The biaxial strain in the (001) plane at which Sr2MnS4 (I4/mmm) attains a chosen mean nearest-neighbour distance

We next determine the biaxial strain in the (001) plane that gives Sr2MnS4 (I4/mmm) a mean nearest-neighbour distance of 2.4938 Å, within 0.0005 Å, through a series of PBEsol calculations in VASP 6.6.1. Runs are available at 0, +1.2, +2.4 and +3.6 % and at no other settings.

Beginning at 0 %, we find 2.4840 Å. The value so far is too low. Since stretching a crystal usually moves its atoms apart, the next run moved to +2.4 %, which gave 2.4920 Å. We are closer now but not there yet, so we went on to +3.6 % and found 2.4941 Å. This meets the target of 2.4938 Å within the tolerance, which concludes the search.